Target: mean nearest-neighbour distance of Cs2Ge2I3Br3 (Pmmm) equal to 3.09 Å within 0.01 Å, varying pressure. Method MACE-MPA-0, code MACE. Only 0, 0.5, 1 and 1.5 GPa can be run, and nothing in between.

First run, at 0 GPa: 3.12 Å. Current result: too high. Pressure usually brings the atoms closer together, so the correction points one way, and 0.5 GPa is the next run. It gives 3.09 Å. The target was 3.09 Å, and this result is within the tolerance, which ends the search.